Finding the pressure that gives W3MoO12 (Cm) a desired band gap

The question addressed here is at which pressure the band gap of W3MoO12 (Cm) reaches 1.512 eV, within 0.004 eV, and it is answered by r2SCAN calculations in GPAW 26.7.0. Calculations are available only at 0, 2.5, 5 and 10 GPa, so the answer can be given only in terms of these settings.

The first run, at 2.5 GPa, gives 1.483 eV. With the value too low and only one point available, it is unclear which way the setting should move, so a further run is made at 10 GPa, where the result is 1.428 eV. From a straight line through the last two results, the target should be reached at about -1.5 GPa, and the run at the nearest available setting, 0 GPa, yields 1.512 eV. With this value inside the tolerance, the search is complete, having taken three runs in total.

For reference, the table that follows lists every run discussed so far, arranged in the sequence in which it was performed.

```
pressure (GPa)  band gap (eV)
2.5                     1.483
10                      1.428
0                       1.512
```